Among 9 crystals that contain boron, I searched for a minimum direct gap of 1.069 eV within 0.040 eV, running LDA in GPAW 26.7.0 for one candidate at a time. All calculations use structures relaxed previously with rVV10. The mean atomic mass of each candidate is already known:

```
candidate         mean atomic mass (u)
Ga2B2AsN3 (Pmm2)                    35
InB2PN2 (Cm)                        33
Al2B2AsN3 (Pmm2)                    24
AlB2N3 (R32)                        15
AlB3As2N2 (Pmm2)                    30
GaB2PN2 (Cm)                        25
AlB2PN2 (Cm)                        18
GaB3P2N2 (Pmm2)                     24
BN (P-6m2)                          12
```

For crystals that contain boron, previous results show a trend: higher mean atomic mass, mostly smaller minimum direct gap. The choice of candidates follows it.

The calculated minimum direct gap of Al2B2AsN3, the first candidate, is 1.201 eV.

That is above target. Next is GaB2PN2, with a higher mean atomic mass of 25 u. Result: 1.480 eV.

GaB2PN2 goes the wrong way relative to the trend. Mean atomic mass alone does not decide the outcome. Since the value is too high, a higher mean atomic mass is needed. InB2PN2, with 33 u, gives 1.343 eV.

Since the value is too high, a higher mean atomic mass is needed. Ga2B2AsN3, with 35 u, gives 1.087 eV.

That is close enough to 1.069 eV to be within the tolerance, so this crystal is the one sought.